In this example, the volume per atom is sought at which the pressure of Tl (fcc) reaches -0.1 GPa, within 0.2 GPa. The question is answered by calculations with BLYP in the unnamed code. For this question, the settings at which runs can be carried out are 31.156, 32.573, 33.988, 35.404, 36.821, 38.237 and 39.655 Å³, and no others.

At 33.988 Å³, the first run gives 0.8 GPa. So far the result is too high. It is known that a smaller volume means a higher pressure. Accordingly, 36.821 Å³ is tried next, and -0.7 GPa is obtained. If a straight line is drawn through the last two results, the target is reached at about 35.7 Å³. The run is made at the nearest available setting, 35.404 Å³, and gives 0.0 GPa. The required accuracy has been reached, and the search is finished with three runs.